Selection by Debye temperature among crystals that contain oxygen

Target: a Debye temperature of 499.6 K within 20.0 K, among 11 crystals that contain oxygen. Each candidate is calculated in turn with MACE-MPA-0+D3(BJ) in MACE.

The candidates, with their known mean atomic mass:

```
candidate      structure  mean atomic mass (u)
CsAgO               Cmcm                 85.59
ScIn3O6               R3                 48.54
ZrHf5N6O3             Cm                 74.38
Ba2ZrPbO6         P4/mmm                 66.91
La5YO9              P3m1                 61.83
KLaHf2O6            Pmm2                 63.10
TiSnPb2O6          Fm-3m                 67.70
GeC2O6                C2                 21.41
HfTeO4              Cmmm                 61.68
ZrSi2Ge4SnO16         Cm                 33.86
Zr5HfSi2O16        I-4m2                 39.45
```

Earlier results for crystals that contain oxygen show that a higher mean atomic mass mostly goes with a lower Debye temperature. This guides the choice among the candidates.

The first candidate is TiSnPb2O6, with a Debye temperature of 284.2 K. Since the value is too low, the search moves to a lower mean atomic mass: Zr5HfSi2O16 (39.45 u), giving 567.0 K. A linear estimate from the last two results places the target near a mean atomic mass of 46.18 u. The closest remaining candidate is ScIn3O6, at 48.54 u, giving 461.6 K. Mean atomic mass of the wanted crystal, as inferred from the results and the search rule: between 39.45 u and 48.54 u. No untried candidate lies in this range, so the search stops here. The closest value, 461.6 K, belongs to ScIn3O6.